### Finding the number of layers that gives AsI3 (P-31m) a wanted ionisation energy

The task is to find the number of layers at which the ionisation energy of AsI3 (P-31m) reaches 6.017 eV, within 0.006 eV. We answer it with PBE+D3(BJ) calculations in GPAW 26.7.0. Calculations are available only at 1, 2, 3 and 4 layers, so the answer has to be chosen from among these settings.

A first calculation at 1 layer yields 6.141 eV. We started at one end of the available settings, and the value there is too high. Only the settings on the opposite side can help, so the next run uses 3 layers and yields 6.040 eV. Since the last step helped without reaching the target, we continue in the same direction to 4 layers. The result is 6.020 eV. Since this lies within the tolerance of the target value, we stop here, having made three runs in total.